The aim is to find the biaxial strain in the (001) plane at which EuGa2Se2S2 (Pm) has a volume per atom of 26.626 Å³, to within 0.090 Å³. Each run uses PET-OMat-S in UPET 0.3.1. Only the settings -1.5, 0, +1.5 and +3 % can be computed.

The first run, at 0 %, gives 25.436 Å³. The current result is too low, and stretching a crystal usually gives it more volume. This points to +3 % as the next setting. The run there gives 26.619 Å³. The target was 26.626 Å³. This result is within the tolerance, so no further run is needed.